## Data on RhMo (WC type): thickness of a film with (11-20) faces and the resulting mean nearest-neighbour distance

Runs with PET-OMat-S in UPET are used to find the thickness of a film with (11-20) faces at which RhMo (WC type) has a mean nearest-neighbour distance of 2.601 Å, to within 0.005 Å. Calculations are available only at the following settings: 4.1, 5.5, 6.9 and 8.2 Å.

Starting at 6.9 Å, the result is 2.623 Å.

That exceeds the target, but one point alone does not indicate which way to go. A second run at 5.5 Å gives 2.599 Å. The search ends at 5.5 Å, where the value of 2.599 Å meets the target of 2.601 Å.